The task is to find the strain along [010] under uniaxial stress at which SnS (Cmcm) has a reflectance at 589 nm of 49.42 %, within 0.09 %. Each trial is an SCAN calculation in VASP. It should be borne in mind that the atomic positions and cell shapes come from a prior relaxation with r2SCAN+rVV10. It should be borne in mind that the computations are limited to -1.6, -0.8, 0, +0.8 and +1.6 %.

Starting at -0.8 %, the result is 50.65 %. Since the result is too high and its trend is not yet known, a second calculation is carried out at +0.8 %, giving 49.80 %. The straight line through the last pair of points crosses the target at about +1.52 %, so the next run is at +1.6 %, the nearest setting. It yields 49.39 %. The run at +1.6 %, giving 49.39 %, satisfies the condition, and the search ends after three runs.